# Finding a crystal with the wanted ionisation energy among films with (101) faces that contain oxygen

Using HSE06 in the unnamed code, we go through 11 films with (101) faces that contain oxygen one by one, looking for an ionisation energy of 6.346 eV within 0.100 eV. From earlier calculations, the mean nearest-neighbour distance is already known for every candidate:

```
candidate      crystal structure    film  mean nearest-neighbour distance (Å)
LaNbO4(101)               I4_1/a  14.6 Å                                1.942
LaZnPO(101)               P4/nmm  10.9 Å                                2.353
TiO2(101)               I4_1/amd   7.0 Å                                1.841
Sr3Al2O6(101)             I4/mmm   7.4 Å                                2.012
HfO2(101)               P4_2/nmc  14.6 Å                                2.065
HfGeO4(101)               I4_1/a  13.2 Å                                1.815
CaWO4(101)                I4_1/a  14.2 Å                                1.875
ScVO4(101)                I4_1/a   8.8 Å                                1.760
BeO(101)                P4_2/mnm   7.0 Å                                1.542
Ba3Lu2O6(101)             I4/mmm   4.2 Å                                2.232
YVO4(101)                 I4_1/a   9.1 Å                                1.786
```

Past results for films with (101) faces that contain oxygen point the way: a larger mean nearest-neighbour distance has mostly come with a lower ionisation energy, and the choice follows from that.

The first candidate is YVO4(101), and its ionisation energy comes out as 7.003 eV. The result is too high, so the next mean nearest-neighbour distance should be larger. CaWO4(101) has 1.875 Å. It gives 7.269 eV. This time the rule of thumb did not hold: CaWO4(101) took us further from the target. So the mean nearest-neighbour distance is not all that matters here. The search goes on. Being too high, this points towards a larger mean nearest-neighbour distance. The candidate Sr3Al2O6(101), with a mean nearest-neighbour distance of 2.012 Å, gives 5.507 eV. Drawing a straight line through the last two points, the target should sit at a mean nearest-neighbour distance near 1.947 Å. The closest remaining candidate is LaNbO4(101) at 1.942 Å, which gives 6.291 eV. That matches the target of 6.346 eV, and the search ends after four runs.